The question here is at which pressure the mean nearest-neighbour distance of MgS (rock salt) reaches 2.51 Å, within 0.01 Å. Calculations with PBE in CP2K 2026.2 answer it. One thing to be aware of is that the setting cannot be varied freely. Runs are possible at 0, 5, 10 and 15 GPa and at no other values.

Starting at 0 GPa, the value is 2.64 Å. The current result is too high, and pressure usually brings the atoms closer together. Putting those two together, the next setting to try was 5 GPa. It gave 2.58 Å. The last two points, joined by a straight line, hit the target at about 10.8 GPa. The nearest setting to that is 10 GPa, which comes out at 2.54 Å. Drawing a straight line through the last two results puts the target at roughly 13.8 GPa. The closest setting I could use is 15 GPa, and it gives 2.50 Å. That is close enough to 2.51 Å, so no further runs were needed.